## Search over shear strain between [100] and [001] for a target minimum direct gap of TaNb3N4 (C2)

At which shear strain between [100] and [001] does the minimum direct gap of TaNb3N4 (C2) reach 0.538 eV, within 0.008 eV? This is determined by calculations with PBEsol in GPAW. Calculations can be carried out at 0, +0.75, +1.5 and +2.25 % and at no other settings.

A first run at +2.25 % gives 0.488 eV. With the first value too low and the first setting already at the edge of the range, all remaining candidates lie on one side. The run at +0.75 % followed, giving 0.591 eV. The linear estimate is about +1.52 %. Nearest setting: +1.5 %. Result: 0.539 eV. This falls within the tolerance, so no further settings were tried.